This section determines, by calculation with PBE+D3 in CP2K 2026.2, the share of Cs replaced by K that gives Cs2PbO3 (Cmcm) a band gap of 1.53 eV to within 0.02 eV. Before these calculations, the structures were relaxed with PBEsol. At settings other than 0, 25, 50, 75 and 100 %, no runs could be done.

Starting at 25 %, one obtains 1.65 eV. As the value is too high and its dependence on the setting is not yet known, a second calculation is performed at 0 %. It yields 1.76 eV. By a linear estimate based on the last two runs, the target lies at about 52 %. The next run is therefore at 50 %, with the result 1.54 eV. The deviation from the target is now within the tolerance, and the search is concluded.